### Screening crystals that contain lead for a target minimum direct gap

The target was a minimum direct gap of 1.440 eV, within 0.080 eV, and the candidates were 8 crystals that contain lead. I calculated them one at a time with revPBE in FLEUR. The geometries came from an earlier relaxation with PBEsol. I already had the mean atomic mass for all candidates:

```
candidate          structure  mean atomic mass (u)
Hg2SnPb2S5               R3m                 109.5
PbSb2O6                P-31m                  60.7
BaSrZrPbO6             F-43m                  61.9
HfTiPb2O6             P4/mmm                  73.7
Pb2TeSe                 R-3m                 155.2
Pb8Se5S3                P2/m                 134.3
SnPbO3      cubic perovskite                  74.8
SrTi2PbO6              Fm-3m                  48.7
```

I relied on a trend seen in earlier results for crystals that contain lead: a higher mean atomic mass mostly came with a smaller minimum direct gap. First I calculated Pb8Se5S3. Its minimum direct gap was 0.238 eV. The result fell short, so the next pick was SnPbO3, which has a lower mean atomic mass (74.8 u). That gave 2.618 eV. A linear estimate from the previous two results put the target at a mean atomic mass near 104.2 u. Next was Hg2SnPb2S5, whose mean atomic mass of 109.5 u was the closest left, and it came out at 0.608 eV. After three runs, I stopped the search with nothing found. The target was 1.440 eV. The results and the search rule put the wanted mean atomic mass between 74.8 u and 109.5 u, and no candidate left untried had a mean atomic mass there. The nearest we got was Hg2SnPb2S5, with 0.608 eV.